The task is to find the pressure at which the mean nearest-neighbour distance of AlNiCu (Imma) reaches 2.459 Å, within 0.001 Å. This is determined by calculations with MACE-MPA-0 in MACE. Only the settings 0, 1.5, 3, 4.5 and 6 GPa can be run.

Run 1 at 6 GPa gives 2.454 Å. So far the value is too low. It is known that pressure usually brings the atoms closer together. The next setting is therefore 3 GPa, which gives 2.469 Å.

A linear estimate from the last two points puts the target near 5.0 GPa. The run at 4.5 GPa, the closest available setting, gives 2.461 Å. The search ends without a match. Between the adjacent settings 4.5 GPa and 6 GPa the result crosses the target of 2.459 Å, yet both results lie outside the tolerance. Best result: 2.461 Å, at 4.5 GPa. Estimated setting for 2.459 Å by linear interpolation: about 4.9 GPa.